**Screening of sheets that contain niobium by work function**

To find which of 11 sheets that contain niobium has a work function of 5.0 eV within 0.1 eV, calculations with PBE+D3(BJ) in GPAW were carried out candidate by candidate. The candidates are listed below together with their mean nearest-neighbour distance, as determined in earlier calculations.

| candidate | form | mean nearest-neighbour distance (Å) |
|---|---|---|
| NbWSe2S2 | 2 layers | 2.4621 |
| NbSnSe2S2 | single layer | 2.5262 |
| HfNbSe4 | single layer | 2.6228 |
| NbWTe4 | 4 layers | 2.7549 |
| HfNb3S8 | single layer | 2.4828 |
| TaNbPdSe6 | single layer | 2.5333 |
| NbWSeS3 | 2 layers | 2.4442 |
| TaNbPdS6 | single layer | 2.4068 |
| ScNbSe2S2 | single layer | 2.5206 |
| NbAlTe4 | single layer | 2.7651 |
| NbMoS4 | 2 layers | 2.4179 |

In the search, use was made of the tendency, seen in earlier results for sheets that contain niobium, of a larger mean nearest-neighbour distance to go mostly with a smaller work function. The search was begun with HfNb3S8, for which 5.4 eV was obtained. This result is too high, so a candidate with a larger mean nearest-neighbour distance was taken next: HfNbSe4, with a mean nearest-neighbour distance of 2.6228 Å. It gave 5.0 eV. The search was accordingly concluded, this crystal being the one that was looked for.